We seek, among 12 crystals of space group Cm, one with a band gap of 1.51 eV (tolerance 0.10 eV). Candidates are calculated one by one with PBE in Quantum ESPRESSO 7.5. The following table lists the formation energy for each candidate, taken from earlier calculations.

| candidate | formation energy (eV/atom) |
|---|---|
| Ga4B3P7 | -0.25 |
| Bi3Sb5 | 0.00 |
| ZrTi3O8 | -3.12 |
| Al2GaIn2N5 | -0.56 |
| Sc3AlO6 | -3.29 |
| Ti5Nb | 0.05 |
| Zn2AlGa2InO8 | -1.83 |
| ZrTa2CN2 | -0.94 |
| AlGa3In2P6 | -0.38 |
| Co5Cu | 0.07 |
| AlGaIn4N6 | -0.21 |
| ZrNb2WN4 | -0.90 |

We are guided by earlier results for crystals of space group Cm: where the formation energy is higher, the band gap is mostly smaller.

The calculation for Bi3Sb5, taken first, gives 0.00 eV. The result is too low, so a crystal with a lower formation energy comes next: ZrTa2CN2, with a formation energy of -0.94 eV/atom. It gives 0.00 eV. Too low. We therefore take ZrTi3O8, whose formation energy is lower (-3.12 eV/atom), and obtain 2.90 eV. From the last two results, a straight line places the target at about -2.08 eV/atom in formation energy. We take Zn2AlGa2InO8 (-1.83 eV/atom) and obtain 1.54 eV. The result agrees with the target of 1.51 eV within the tolerance, so this is the crystal sought.